The question is which of 14 sheets that contain tantalum has a work function of 5.13 eV, within 0.03 eV. We calculate the work function one candidate at a time, with PBE+D3(BJ) in VASP. For each candidate the mean nearest-neighbour distance is known from earlier calculations, and the values are as follows.

<table>
<tr><th>candidate</th><th>form</th><th>mean nearest-neighbour distance (Å)</th></tr>
<tr><td>TaSe2</td><td>parallel, Se over Se</td><td>2.598</td></tr>
<tr><td>Ta2PdSe6</td><td>2 layers</td><td>2.532</td></tr>
<tr><td>TaMoSe4</td><td>3 layers</td><td>2.554</td></tr>
<tr><td>TaWMoS6</td><td>single layer</td><td>2.417</td></tr>
<tr><td>TaAlTe4</td><td>2 layers</td><td>2.754</td></tr>
<tr><td>TaNbO4</td><td>single layer</td><td>2.028</td></tr>
<tr><td>Hf3TaSe7S</td><td>2 layers</td><td>2.585</td></tr>
<tr><td>HfTaSe4</td><td>3 layers</td><td>2.614</td></tr>
<tr><td>Ta2NiSe5</td><td>2 layers</td><td>2.468</td></tr>
<tr><td>Ta2PdS6</td><td>2 layers</td><td>2.403</td></tr>
<tr><td>TaSnSe4</td><td>3 layers</td><td>2.614</td></tr>
<tr><td>TaMoSe2S2</td><td>2 layers</td><td>2.467</td></tr>
<tr><td>TaTe2</td><td>4 layers</td><td>2.788</td></tr>
<tr><td>TaSn3Se8</td><td>single layer</td><td>2.662</td></tr>
</table>

Earlier results for sheets that contain tantalum show that those with a larger mean nearest-neighbour distance mostly have a smaller work function, and this guides the choice. The first candidate is HfTaSe4, and its work function comes out as 4.84 eV. The result falls short of the target. Next comes Ta2PdSe6, with a smaller mean nearest-neighbour distance of 2.532 Å, and it gives 5.11 eV. So this is the crystal in question, and no further candidates need to be checked.